# Determination of the biaxial strain in the (11-20) plane at which Sc2In (P6_3/mmc) attains a specified mean nearest-neighbour distance

A value of the biaxial strain in the (11-20) plane is sought for which Sc2In (P6_3/mmc) has a mean nearest-neighbour distance of 3.0067 Å, within 0.0010 Å. The mean nearest-neighbour distance is calculated with MACE-MPA-0 using MACE. Runs are limited to the following settings: -0.5, 0, +0.5 and +1 %.

The search is begun at 0 %, where 3.0010 Å is found. Because stretching a crystal usually moves its atoms apart, a value that is too low indicates on which side the search should continue. Accordingly, +0.5 % is tried next, and 3.0064 Å is obtained. The target of 3.0067 Å is thus reached within the tolerance, and the search ends here.